It was to be determined which of 15 crystals of three elements has a band gap of 2.74 eV within 0.20 eV. Candidates were calculated one after the other using the unnamed code at the PBE0 level. The mean atomic mass, already known for each candidate, is listed in the following table.

| candidate | mean atomic mass (u) |
|---|---|
| NH4Br (P-43m) | 16.3 |
| Al2GaP3 (P3m1) | 36.1 |
| GaAl3As4 (Amm2) | 56.3 |
| Mg3PN (Pm-3m) | 23.6 |
| CsSnI3 (P4/mbm) | 126.5 |
| BaSnO3 (cubic perovskite) | 60.8 |
| BaLiF3 (cubic perovskite) | 40.3 |
| LiInTe2 (chalcopyrite) | 94.2 |
| BaZrO3 (cubic perovskite) | 55.3 |
| GaGeTe (R-3m) | 90.0 |
| SnPSe3 (P2_1/c) | 77.3 |
| CdSnAs2 (I-42d) | 95.2 |
| Mg3SnO (Pm-3m) | 41.5 |
| CsHgBr3 (cubic perovskite) | 114.6 |
| Ga3BAs4 (Pmm2) | 65.0 |

The selection is guided by earlier results for crystals of three elements, in which a higher mean atomic mass mostly went with a smaller band gap.

The calculations began with Mg3SnO, whose band gap came out as 1.12 eV.

Since the last result was too low, a candidate with a lower mean atomic mass was taken. For NH4Br (16.3 u), 6.15 eV was obtained.

A linear estimate from the last two results indicated a mean atomic mass of about 33.4 u. The nearest remaining candidate, Al2GaP3 (36.1 u), yielded 2.91 eV.

The target of 2.74 eV is thus met within the tolerance, and the search is concluded after three runs.